The biaxial strain in the (001) plane is sought at which the density of Co2Ni2SiGe3 (Pm) reaches 8.257 g/cm³, within 0.010 g/cm³. This is answered by calculations with LDA in CP2K 2026.2. Runs are possible only at -0.8, 0, +0.8 and +1.6 %.

At 0 %, a first value of 8.193 g/cm³ is obtained. The present value is too low. The side to search is set by a known relation: stretching a crystal usually lowers its density. Accordingly -0.8 % is used. It yields 8.258 g/cm³. With this, the tolerance is met after two runs. No further runs are made. An interpolation between the runs places exactly 8.257 g/cm³ at about -0.788 %.